## Searching crystals that contain titanium for a target elastic constant C12

We look for an elastic constant C12 of 110.8 GPa, within 2.0 GPa, among 8 crystals that contain titanium. One crystal is calculated at a time. The method is PET-OMAD-S, and the program is UPET.

Each candidate has a known volume per atom from previous calculations. The table shows these values.

| candidate | structure | volume per atom (Å³) |
|---|---|---|
| TiC | rock salt | 9.9 |
| ZrTi6N7 | R-3m | 9.6 |
| Ti2NbRu3 | P4/mmm | 14.5 |
| YTi2S4I | P4/mmm | 24.7 |
| TiCu | P4/nmm | 13.8 |
| Hf2TiNbN4 | R3m | 10.6 |
| HfTiN2 | P4/nmm | 10.5 |
| Ti3V3GaGe | R3 | 14.3 |

The choice of candidate relies on earlier results for crystals that contain titanium. In those results, the elastic constant C12 is mostly lower where the volume per atom is larger.

The search starts with TiCu. The result is 127.6 GPa. This lies above the target. Next is Ti2NbRu3, whose volume per atom is larger, at 14.5 Å³. Its result is 124.0 GPa. The result is above the target. The next candidate should have a larger volume per atom. That is YTi2S4I, at 24.7 Å³, which gives 60.0 GPa. The search ends here without a match. Based on the results so far and the rule that guided the search, the wanted crystal should have a volume per atom between 14.5 Å³ and 24.7 Å³. None of the untried candidates falls in that range. The closest result was that of Ti2NbRu3, at 124.0 GPa.